Locating a specified electron affinity among films that contain iodine

Objective: identify which of 14 films that contain iodine has an electron affinity of 3.983 eV, within 0.100 eV. The electron affinity is calculated with PBEsol in GPAW, one candidate at a time.

For each candidate, band gap is already available from earlier calculations:

```
candidate        crystal structure                     film  band gap (eV)
In2IBr(010)                   Amm2                    7.0 Å           1.36
KI(001)                  rock salt                    7.0 Å           4.08
Cd2P3I(001)                   C2/c                    3.7 Å           1.23
KSr2AsI2(11-20)              P-6m2                    4.5 Å           1.21
InI(001)                      Cmcm                   14.1 Å           1.47
CsTlICl(110)                  P4mm                   17.1 Å           2.62
Sr2IN(11-20)                  R-3m                    5.9 Å           0.37
Ba3ICl5(10-10)                   –   14 Å, I at the surface           3.51
PtI2(110)                   P2_1/c                   10.3 Å           0.59
RbI(110)                 CsCl type                   12.3 Å           3.20
BaIF(100)                   P4/nmm                   13.8 Å           3.76
Zn2AsI(11-20)                 P3m1                    8.3 Å           1.58
CuI(110)               zinc blende                    6.3 Å           0.85
Li3Cu2I5(001)                    –  15 Å, Cu at the surface           0.56
```

Within films that contain iodine, earlier results link a larger band gap to a smaller electron affinity in most cases. The selection relies on this. The first candidate is InI(001), with an electron affinity of 3.649 eV. To raise the value, a crystal with a smaller band gap is taken: KSr2AsI2(11-20), at 1.21 eV. Its result is 2.323 eV. The value for KSr2AsI2(11-20) is further from the target than before, which the rule of thumb does not predict. Other factors besides the band gap apply, and the search proceeds. Since the value falls short of the target, Li3Cu2I5(001) is chosen next for its smaller band gap of 0.56 eV. Result: 4.430 eV. A straight line through the last two results places the target at a band gap of about 0.70 eV. Of the remaining candidates, PtI2(110) is nearest, at 0.59 eV, and gives 4.768 eV. Contrary to expectation, the result for PtI2(110) moved away from the target. This shows that the band gap does not account for everything. The search continues from here. Since the value exceeds the target, CuI(110) is chosen next for its larger band gap of 0.85 eV. Result: 4.014 eV. This crystal is the one sought. The search is complete.